Our task is to find the share of Al replaced by In for which the Debye temperature of AlF3 (ReO3 type) comes to 566.10 K, allowing a deviation of 20.00 K. The calculations are done with PBEsol in VASP. Only a fixed set of settings is available for the runs, namely 0, 33.3, 66.7 and 100 %.

At 100 %, the starting point, the calculation yields 381.02 K. We started at the edge of the range of settings. That result was too low, which left only the settings on one side as candidates. Of these, 66.7 % came next, with a result of 448.67 K. From a linear estimate based on the last two runs, about 9 % should reach the target. The closest setting available is 0 %, giving 754.53 K. The last two runs define a straight line, and it meets the target at about 41 %. Since 33.3 % is the nearest setting we can use, we run there and find 555.58 K. This meets the target within the tolerance, and the search stops here. All together, four runs were made.